### Share of Se replaced by Te required for a given formation energy of CsYCdSe3 (Cmcm)

At what share of Se replaced by Te does CsYCdSe3 (Cmcm) have a formation energy of -1.27 eV/atom, within 0.02 eV/atom? Calculations with PBE in SIESTA answer this. Calculations are available only at the following settings: 0, 16.7, 66.7, 83.3 and 100 %.

At 83.3 %, the starting point, the result is -1.22 eV/atom. The result exceeds the target. To find the direction, a second run follows at 66.7 % and yields -1.28 eV/atom. Here the result is close enough to -1.27 eV/atom to fall within the tolerance, which ends the search. For exactly -1.27 eV/atom, interpolating between runs gives a setting of about 69.5 %.